### Searching crystals that contain cadmium for a crystal with the wanted effective hole mass

The question is which of 9 crystals that contain cadmium has an effective hole mass of 0.8 mₑ, within 0.1 mₑ. I calculate the effective hole mass with r2SCAN in the unnamed plane-wave code, one candidate at a time.

From earlier calculations, the candidates have the following values of minimum direct gap.

| candidate | structure | minimum direct gap (eV) |
|---|---|---|
| Cd2Pb3Te3Se2 | Cm | 1.46 |
| Zn5CdTe6 | P31m | 1.65 |
| Cd5TeSe3S | Imm2 | 0.91 |
| Cd5Hg2Te6Se | Imm2 | 0.55 |
| CdSiAs2 | I-42d | 1.09 |
| ZnCd4Te4Se | I-4m2 | 1.10 |
| MgCdSn2P4 | I-4 | 1.32 |
| CdSn2O3 | C2/m | 1.99 |
| CdSiO3 | Imm2 | 2.27 |

Earlier results for crystals that contain cadmium show that those with a larger minimum direct gap mostly have a larger effective hole mass, and I use that to guide the choice.

My first calculation is for Cd5TeSe3S and gives 0.3 mₑ. The value is too low. Next is Zn5CdTe6, with a larger minimum direct gap of 1.65 eV, and it gives 0.3 mₑ. Since the result lies below the target, I pick CdSiO3, whose minimum direct gap is larger at 2.27 eV. It gives 0.9 mₑ. It falls within the tolerance, so this crystal is the one, found after three runs.